**Identifying a crystal with the required formation energy among crystals of space group Amm2 that contain carbon**

Among 9 crystals of space group Amm2 that contain carbon, which one has a formation energy of 1.2756 eV/atom, to within 0.0800 eV/atom? Candidates are calculated one after the other with rev-vdW-DF2 in CP2K. For all candidates, the volume per atom has already been calculated. The values are collected below.

```
candidate    volume per atom (Å³)
Ta2VCN2                    11.018
GePb4C3                    23.259
Ta2MoCN2                   11.297
Ta2WCN2                    11.294
Si4GeC3                    12.832
Y2Re4SiGeC2                15.806
Ta2NbCN2                   11.569
GeSn4C3                    19.901
TiTa2CN2                   11.379
```

Previous calculations on crystals of space group Amm2 that contain carbon show a tendency for the formation energy to be higher when the volume per atom is larger. This tendency informs the choice of the next candidate.

For TiTa2CN2, the first crystal considered, the calculation gives -1.1268 eV/atom. As the result is too low, a candidate with a larger volume per atom is taken next. For GePb4C3 (23.259 Å³), the calculation gives 1.2916 eV/atom. This crystal is therefore the one sought, and the search ends after two runs.